Sought: the strain along [100] under uniaxial stress that gives La2ZrTiO7 (Cmc2_1) a volume per atom of 13.59 Å³, within 0.01 Å³. All runs were made with PBEsol in VASP. No settings other than -2, -1, 0, +1 and +2 % were considered in the calculations.

First, a run at -2 % is performed, giving 13.46 Å³. The next run used -1 %, which gave 13.49 Å³. This setting was chosen on the side indicated by physics, since stretching a crystal usually gives it more volume and the preceding value was too low. A straight line through the last two runs reaches the target at about +2.3 %. The nearest available setting is +2 %, which gives 13.63 Å³. By a linear estimate from the last two runs, the target lies at about +1.1 %. The run is made at the nearest available setting, +1 %, and gives 13.59 Å³. The deviation from the target is within the tolerance. The search was therefore closed.